# Tuning the density of TiPtSe2S2 (P-3m1) by biaxial strain in the (0001) plane

Target: a density of 6.212 g/cm³ for TiPtSe2S2 (P-3m1), within 0.009 g/cm³. Setting: biaxial strain in the (0001) plane. Method: rev-vdW-DF2 in VASP. Calculations are available only at 0, +1, +2 and +3 %.

At 0 %, the result is 6.336 g/cm³. The value so far is too high. Since stretching a crystal usually lowers its density, the next run uses +2 %. It gives 6.217 g/cm³. This is within the tolerance of the target, so the search stops.